# Search for the biaxial strain in the (0001) plane that gives MoN (WC type) a target Fermi velocity

At which biaxial strain in the (0001) plane does the Fermi velocity of MoN (WC type) come to 6.25 ×10⁵ m/s, within 0.02 ×10⁵ m/s? Calculations with rSCAN, run in VASP 6.6.1, are used to answer this. Runs are restricted to the settings 0, +0.8, +1.6 and +2.4 %.

At +2.4 %, the first result is 6.11 ×10⁵ m/s. The result from the first run, made at one end of the settings, is too low. The search is thus confined to one side, and +1.6 % follows. The value obtained is 6.24 ×10⁵ m/s. This is within the tolerance of the target, and the search ends.